How to tune the mean nearest-neighbour distance of LaZn (CsCl type) through the biaxial strain in the (110) plane

At which biaxial strain in the (110) plane does the mean nearest-neighbour distance of LaZn (CsCl type) reach 3.147 Å? We allow a tolerance of 0.002 Å and find the answer with PBEsol calculations in the unnamed plane-wave code. Only the following settings are open to us for calculations: -1.5, -1, -0.5 and 0 %. Any answer must come from one of these.

As a starting point we choose -1 %, and the calculation gives 3.163 Å. Let us use what we know from physics. The current value is too high, and stretching a crystal usually moves its atoms apart. That points us toward -1.5 %, and the calculation gives 3.147 Å. That result lies within the tolerance, and we can stop here. The search took two runs.